Search over biaxial strain in the (010) plane for a target volume per atom in Zr2Hf5N7 (C2/m)

This search aimed to find the biaxial strain in the (010) plane that brings the volume per atom of Zr2Hf5N7 (C2/m) to 12.015 Å³, within 0.020 Å³. All runs used PBE in GPAW. Runs were only possible at -1, 0, +1 and +2 %.

Starting at 0 %, we obtained 11.851 Å³. Because stretching a crystal usually gives it more volume and the last result was too low, the next setting followed directly: +1 %. Its run gave 12.008 Å³. That result met the target of 12.015 Å³, and no further runs were made.